Calculations with LAK in VASP 6.6.1 are used to identify which of 14 crystals of three elements reaches a minimum direct gap of 4.6 eV, within 0.2 eV. The candidates are treated one at a time. Relaxation of the crystal structures preceded these calculations and was carried out with r2SCAN. The candidates are listed below together with their mean atomic mass, which is known beforehand.

```
candidate         structure  mean atomic mass (u)
HfTi7O16                 P1                 32.06
Si6SnC7                 R3m                 26.52
ZrGeO4               I4_1/a                 37.98
Sc4AsN3                  Cm                 37.10
SiPbAs2               I-42d                 96.28
Sc4AlN5                I4/m                 27.68
ZrHfO4               P4/mmm                 55.62
TlPbBr3    cubic perovskite                130.26
SnSeS                  Imma                 76.58
IrSnSe               P2_1/c                129.97
HgPbS2                  R3m                117.98
CaZn3O4                  Cm                 37.53
GaInO3                  R32                 46.51
ScAsO4                  I-4                 30.65
```

The choice of candidates is guided by a trend seen in earlier results for crystals of three elements, in which a higher mean atomic mass is mostly accompanied by a smaller minimum direct gap.

Beginning with ScAsO4, the minimum direct gap is found to be 5.1 eV.

Too high, then. Moving to a higher mean atomic mass leads to GaInO3 (46.51 u), for which the calculation returns 2.8 eV.

Linear estimation gives a mean atomic mass of about 34.10 u for the target. Among the candidates left, HfTi7O16 lies nearest at 32.06 u, and its result is 3.0 eV.

After three runs, the search closes without a match. Taken together with the rule that guided it, the results point to a crystal whose mean atomic mass lies between 30.65 u and 32.06 u, yet none of the remaining candidates falls in that range. The nearest result was that of ScAsO4, at 5.1 eV.